**Finding the pressure at which Ni2Ge (P6_3/mmc) reaches a target change in volume per atom**

The aim is to find the pressure at which Ni2Ge (P6_3/mmc) has a change in volume per atom of −7.0 %, within 0.3 %. Each run is a PBE calculation in GPAW. Runs are possible at 5, 10, 15 and 20 GPa only.

The first run, at 5 GPa, gives −2.6 %. The value from the first run, taken at a range limit, exceeds the target. The search continues on the one open side with 15 GPa, which gives −6.9 %. This matches the target within tolerance. Two runs in total.